**Value of the strain along [111] under uniaxial stress for a chosen volume per atom in Mg3Pd3As4 (P-43m)**

The volume per atom of Mg3Pd3As4 (P-43m) should reach 20.915 Å³, within 0.006 Å³. The strain along [111] under uniaxial stress needed for this is found from PBEsol calculations in the unnamed code. Calculations are available only at the following settings: -0.8, 0, +0.8 and +1.6 %.

A first run is made at 0 %. It gives 20.851 Å³. Because stretching a crystal usually gives it more volume and the value so far is too low, +0.8 % is the setting to try next. It gives 20.891 Å³. A straight line through the two latest runs gives about +1.28 %. Rounded to the nearest setting, +1.6 %, the run yields 20.918 Å³. With this value inside the tolerance, the search is complete after three runs.